We want to find the share of Cl replaced by Br at which the volume per atom of CsGeCl3 (R3m) comes to 33.7 Å³, to within 0.2 Å³, and use r2SCAN calculations in VASP for this purpose. The calculations can only be run at the following settings: 0, 33.3, 66.7 and 100 %.

A first calculation at 0 % yields 32.1 Å³.

Since the first run, made at the end of the range, gave a value that was too low, every setting that could raise it lies on the same side. We take 33.3 % next and find 33.6 Å³.

Since this lies within the tolerance, no further runs are needed. In total the search took two runs.